The task is to find the pressure at which the minimum direct gap of Y8Te3SO8 (P4/mmm) reaches 1.65 eV, within 0.01 eV. We answer this with PBEsol calculations in VASP. Calculations are available only at the following settings: 0, 2, 4 and 8 GPa.

A first run at 2 GPa yields 1.57 eV. Since the result is too low and a single point says nothing about the direction, we add a run at 4 GPa, which gives 1.60 eV. From a straight line through the last two points, the target should lie near 7.3 GPa. The nearest setting we can use is 8 GPa, and it gives 1.65 eV. Since this is close enough to 1.65 eV, within the tolerance, no further runs are needed. The search took three runs in total.